Looking through crystals that contain barium for a target bulk modulus

Which of 14 crystals that contain barium has a bulk modulus of 162.8 GPa, within 5.0 GPa? We calculate the bulk modulus with MACE-MPA-0 in MACE 0.3.16, one candidate at a time.

The table below collects the formation energy of the candidates, taken from earlier calculations.

```json
[
  {"candidate": "Ba2SrSi6 (C2/m)", "formation energy (eV/atom)": -0.353},
  {"candidate": "Ba2HfRuO6 (Fm-3m)", "formation energy (eV/atom)": -2.716},
  {"candidate": "BaHfAg2O4 (C2/m)", "formation energy (eV/atom)": -2.140},
  {"candidate": "Ba3ZrHfSnO9 (Amm2)", "formation energy (eV/atom)": -3.083},
  {"candidate": "Ba2Sc4ZrHfO12 (Pm)", "formation energy (eV/atom)": -3.407},
  {"candidate": "BaSrZrTiO6 (Pmm2)", "formation energy (eV/atom)": -3.309},
  {"candidate": "BaMgAsCl (P4/nmm)", "formation energy (eV/atom)": -1.340},
  {"candidate": "BaInAuAs2 (P3m1)", "formation energy (eV/atom)": -0.585},
  {"candidate": "Ba2LaCu2BiO7 (Pmm2)", "formation energy (eV/atom)": -2.046},
  {"candidate": "BaSrHfSnO6 (P4mm)", "formation energy (eV/atom)": -2.934},
  {"candidate": "BaPt3O6 (Cmmm)", "formation energy (eV/atom)": -1.065},
  {"candidate": "Ba2SrHf2TiO9 (Cmmm)", "formation energy (eV/atom)": -3.426},
  {"candidate": "Ba2TaRuO6 (P4/mmm)", "formation energy (eV/atom)": -2.548},
  {"candidate": "BaNi2AsP (I4mm)", "formation energy (eV/atom)": -0.726}
]
```

In earlier results for crystals that contain barium, the formation energy and the bulk modulus mostly move in opposite directions, so a higher formation energy points to a lower bulk modulus. This guides the choice. The search starts with BaSrHfSnO6, which gives 146.2 GPa. Since the result is below the target, we look for a lower formation energy. BaSrZrTiO6, at -3.309 eV/atom, gives 125.8 GPa. The result for BaSrZrTiO6 went the wrong way, despite the rule of thumb. The formation energy alone does not settle the question, so we keep searching. Since the result is below the target, we look for a lower formation energy. Ba2SrHf2TiO9, at -3.426 eV/atom, gives 162.6 GPa. The search ends here, as this crystal matches what we were looking for.